Which strain along [100] under uniaxial stress gives AgNO2 (Imm2) an effective electron mass of 1.765 mₑ? The tolerance is 0.005 mₑ. Runs with r2SCAN+D3(BJ) in VASP 6.6.1 settle this. Runs are available only at the following settings: -1.2, 0, +1.2 and +2.4 %.

A first calculation at +1.2 % yields 1.720 mₑ. This falls short of the target. A second setting is tried to see the trend. At 0 % the result is 1.679 mₑ. Drawing a straight line through the last two results gives about +2.5 %. The closest setting available is +2.4 %. It yields 1.763 mₑ. This value counts as a match for the target of 1.765 mₑ. The search ends here.